Which of 9 crystals with the zinc-blende structure has a band gap of 1.5 eV, within 0.1 eV? Candidates were calculated one at a time with revPBE+D3(BJ) in CP2K. The candidates, with their mean nearest-neighbour distance from earlier calculations, were as follows.

```
candidate,mean nearest-neighbour distance (Å)
PbTe,3.132
CdTe,2.810
CdS,2.531
AlN,1.877
GaSb,2.645
AlSb,2.642
TeSe,2.874
CdSe,2.641
BN,1.556
```

The choice was guided by earlier results for crystals with the zinc-blende structure, in which a larger mean nearest-neighbour distance mostly went with a smaller band gap.

The calculation for BN, taken first, gave 4.6 eV.

The value was above the target. A larger mean nearest-neighbour distance was needed, and CdS, at 2.531 Å, gave 1.2 eV.

Too low, so the search moved to a smaller mean nearest-neighbour distance, choosing AlN at 1.877 Å. It gave 3.4 eV.

The search ended without a match. From the results so far and the rule that guided the search, the wanted crystal was expected to have a mean nearest-neighbour distance between 1.877 Å and 2.531 Å, but none of the untried candidates fell in that range. The closest result was that of CdS, at 1.2 eV.